### Which of the crystals that contain gallium has the wanted effective hole mass

This search covers 12 crystals that contain gallium. The target effective hole mass is 0.08 mₑ, with a tolerance of 0.01 mₑ. One candidate at a time is calculated with PBEsol, using GPAW. The geometries come from an earlier relaxation with r2SCAN, a separate method.

We already have the band gap of each candidate from earlier calculations. The values are as follows.

\begin{tabular}{lr}
\hline
candidate & band gap (eV) \\
\hline
AlGaIn4As3P3 (Cm) & 0.295 \\
LiGaTe2 (I-42d) & 1.690 \\
ZnGaInTe4 (I-4) & 0.939 \\
Ga5As4P (Cm) & 0.699 \\
Al2Ga2SbAs2P (Aem2) & 0.679 \\
Al2Ga4As5P (P1) & 1.068 \\
NbGaCl6 (R-3) & 1.142 \\
Ga2CuAuS4 (I-4) & 0.341 \\
GaCuSeS (P-4) & 0.437 \\
Al2Ga4As3P3 (P1) & 1.274 \\
Al4GaInAs2P4 (C2) & 1.374 \\
ZnGa2S4 (I-4) & 2.325 \\
\hline
\end{tabular}

Within crystals that contain gallium, crystals with a larger band gap mostly show a larger effective hole mass. This comes from earlier results. It guides which candidate we try.

Al2Ga4As5P is the first candidate. It gives an effective hole mass of 0.18 mₑ. The result is too high. The search moves to a smaller band gap. The next candidate is Ga5As4P, at 0.699 eV. It yields 0.11 mₑ. A linear estimate from the last two results points to a band gap of about 0.541 eV. The closest remaining candidate is GaCuSeS, with 0.437 eV. Its result is 0.22 mₑ. GaCuSeS did not bring the value closer to the target. The rule of thumb fails in this case. So the band gap does not settle everything. We go on with the search. Since the result is too high, the next candidate has a smaller band gap. It is AlGaIn4As3P3, whose band gap is 0.295 eV. The calculation gives 0.08 mₑ. The result lies within the tolerance. So this is the crystal sought.